Sought here is the strain along [0001] under uniaxial stress at which GaInO3 (P6_3/mmc) attains a volume per atom of 12.144 Å³, within 0.010 Å³, as calculated with PBE in CP2K 2026.2. Only the following settings are available for the runs: -1.5, 0, +1.5 and +3 %.

With the first setting, +1.5 %, the value is 12.216 Å³. So far the value is too high. Since stretching a crystal usually gives it more volume, the next setting lies on the side that corrects this, and 0 % gives 12.141 Å³. With this, the search is complete after two runs. By interpolation, the value of exactly 12.144 Å³ corresponds to about +0.06 %.